This search concerns Mo4Te3SeS4 (Pm): which biaxial strain in the (001) plane brings its band gap to 0.803 eV, within 0.010 eV? Each run is a calculation with r2SCAN in VASP. Structural relaxation had been carried out earlier with r2SCAN+D3(BJ), not with the method of these calculations. Runs may be made at -0.5, 0, +0.5 and +1 %. No other settings are possible.

Starting at 0 %, the result is 0.871 eV.
Since the result lies above the target and the direction is not yet known, a second run is made at +1 %, giving 0.711 eV.
From a straight line through the last two points, about +0.42 % is expected to meet the target. The nearest setting is +0.5 %, and it gives 0.806 eV.
The result lies within the tolerance of the target value, so the search is complete after three runs.